**Searching over the strain along [001] under uniaxial stress for a target band gap in BaSnO3 (cubic perovskite)**

Here the aim is to adjust the strain along [001] under uniaxial stress until the band gap of BaSnO3 (cubic perovskite) comes within 0.01 eV of 0.73 eV. Each run is a calculation with MS-B86bl in VASP 6.6.1. In the present case, a calculation can be run at -1, 0, +1 and +2 % only.

To begin with, we try 0 %, and the result is 0.88 eV. The result exceeds the target. With only one point, the right direction is unknown, so a second calculation follows at +1 %. It gives 0.80 eV.

Assuming a straight line through the two most recent points, we expect the target at about +1.9 %. The run at +2 %, the nearest available setting, gives 0.73 eV. The result meets the target of 0.73 eV within the tolerance, and no further runs are needed.